Target: a density of 5.729 g/cm³ for CdTe (zinc blende), within 0.005 g/cm³. Setting varied: strain along [111] under uniaxial stress. Method: PET-MAD-S 1.6 in UPET. Only the settings -4.5, -3, -1.5 and 0 % can be used here, so any value in between has to be judged from these runs.

Run 1 is at −1.5 % and yields 5.693 g/cm³. At this point the result is too low. It is known that stretching a crystal usually lowers its density. Following that, the next run uses −3 %, and the value there is 5.730 g/cm³. That meets the target within the tolerance, which ends the search after two runs. For reference, interpolating between the runs puts exactly 5.729 g/cm³ at about −2.96 %.